Among 11 crystals of space group P4mm, we want the one that reaches a density of 4.36 g/cm³, within 0.20 g/cm³. We compute the density with LDA in GPAW, one crystal after another. We start with what we have, the mean atomic mass of every candidate:

```
candidate   mean atomic mass (u)
Al3NiPtIr                   87.8
Al9AgIrRu                   53.7
ZrSnPb2O6                   72.0
MgTiO3                      24.0
ZnAlGe                      55.0
Al3NiRhIr                   72.5
Na2Ag2TeSe                  78.0
TaMoSi3Ge                   72.3
NaTi2BiO6                   42.4
MgGeO3                      29.0
BaTiO3                      46.6
```

Here the mean atomic mass helps us. For crystals of space group P4mm, earlier results show that a higher mean atomic mass mostly means a higher density, so we pick candidates accordingly.

We try Al3NiRhIr first and find 9.61 g/cm³. The result is above the target, so we go for a lower mean atomic mass. With MgGeO3, at 29.0 u, we get 4.38 g/cm³. So this is the crystal we are looking for, and we stop after two runs.